The target is a Fermi velocity of 6.22 ×10⁵ m/s for NiTe2 (CdI2 type), with an accepted deviation of 0.01 ×10⁵ m/s. The required biaxial strain in the (10-10) plane is found from a series of PBE+D3(BJ) calculations in VASP. Runs are restricted to the settings -1.5, -0.75, 0, +0.75 and +1.5 %.

The first run is made at 0 % and gives 6.17 ×10⁵ m/s.

With the value too low and the direction unknown, the next run is placed at -1.5 %, where 6.25 ×10⁵ m/s is found.

The last two runs are joined by a straight line, which meets the target at roughly -0.94 %. A run at -0.75 %, the nearest available setting, yields 6.22 ×10⁵ m/s.

The search therefore ends, the target of 6.22 ×10⁵ m/s having been reached within the tolerance after three runs.

A complete record of the runs is given in the following table, ordered as they were performed.

```
strain (%)  mean Fermi velocity (×10⁵ m/s)
0                                     6.17
-1.5                                  6.25
-0.75                                 6.22
```